**Tuning the lattice parameter b of GaInSb2 (C222) through the share of Ga replaced by Al**

At which share of Ga replaced by Al does the lattice parameter b of GaInSb2 (C222) reach 6.304 Å, to within 0.002 Å? Calculations with PBEsol in VASP answer the question. The available runs cover 0, 33.3, 66.7 and 100 % and nothing in between.

A first run at 100 % returns 6.329 Å. The search began at one boundary of the settings, where the value proved too high. Moving to the only side left, it tries 33.3 % and finds 6.304 Å. With the target reached within the tolerance, no further runs are needed. In total the search took two runs.